The task was to set the pressure so that V2ZnO6 (C2) had a density of 5.000 g/cm³, within 0.050 g/cm³. Calculations with PBEsol in the unnamed code answered it. We could run the calculations at 0, 5, 10, 15 and 20 GPa and at no other settings.

First we tried 0 GPa. That gave 3.665 g/cm³. We had a value that was too low. The physics was clear: pressure raises the density. So 5 GPa came next. Its result was 4.697 g/cm³.

That moved toward the target, but too little. We went further, to 10 GPa. It gave 4.855 g/cm³. From the last two runs, a straight line gave about 14.6 GPa. We took 15 GPa, the closest available. It gave 4.993 g/cm³. This lay within the tolerance of the target, so we stopped.